At what pressure does the lattice parameter a of Te3O4 (Pmmm) reach 5.412 Å, within 0.009 Å? We answer this with PBE+D3 calculations in CP2K. Only a fixed set of settings can be run: 0, 2, 4, 6 and 8 GPa.

At 0 GPa, the first run gives 5.596 Å. The last value was too high. Since pressure usually shortens the lattice parameters, the right move is toward 2 GPa. The result there is 5.540 Å. From the last two runs, a linear estimate puts the target at about 6.6 GPa. We take 6 GPa, the closest available. It gives 5.452 Å. A straight line through the last two runs reaches the target at about 7.8 GPa. The nearest available setting is 8 GPa. It gives 5.414 Å. That is within the tolerance, so the search stops here.